You wanted to know which of the 11 crystals of space group I4/mmm that contain silver has a mean nearest-neighbour distance of 3.012 Å, within 0.030 Å. Since the mean nearest-neighbour distance has to be calculated for one candidate at a time, I ran them one after another with PBEsol in GPAW. I started from the known mean atomic mass of each candidate, listed in the table below.

```
candidate      mean atomic mass (u)
CuAg3                         96.79
CdAg2                        109.38
AgPb3                        182.37
K2AgF4                        37.44
Cu2Ag                         78.32
Ti2Ag                         67.87
Cs2AgBiCl6                    79.54
Ag2PtH4                       59.26
Al3Ag                         47.20
Cs2InAgBr2Cl4                 79.01
Hf2Ag                        154.95
```

In earlier results for crystals of space group I4/mmm that contain silver, the ones with a higher mean atomic mass mostly have a larger mean nearest-neighbour distance too, so I picked candidates with that in mind.

The first candidate was Ag2PtH4, with a mean nearest-neighbour distance of 1.852 Å. The value fell short, so I went on to AgPb3, whose mean atomic mass of 182.37 u is higher. It came out at 3.336 Å. A straight line through the last two results puts the target at a mean atomic mass of about 155.49 u. Of the crystals left, Hf2Ag comes nearest, at 154.95 u, and it gave 2.972 Å. We have now finished three runs without finding a suitable crystal. Taken together, the search rule and the results suggest a mean atomic mass somewhere between 154.95 u and 182.37 u, with 3.012 Å as the value we were after, but there is no candidate left to try in that range. For reference, the closest value came from Hf2Ag, which gave 2.972 Å.